For HfTiMo2Si4 (Pmm2), the pressure was sought at which the calculated lattice parameter b equals 7.9139 Å within 0.0020 Å. All runs used PBEsol in GPAW 26.7.0. Runs are restricted to 0, 1.5, 3, 4.5 and 6 GPa.

The first run, at 3 GPa, gives 7.9102 Å. So far the result is too low, and pressure usually shortens the lattice parameters. The search therefore moves to 1.5 GPa, where the value is 7.9191 Å. Between the adjacent settings 1.5 GPa and 3 GPa the results enclose 7.9139 Å without either lying within the tolerance. A linear estimate between them gives about 2.4 GPa. The closest of the computed results is 7.9102 Å, obtained for 3 GPa.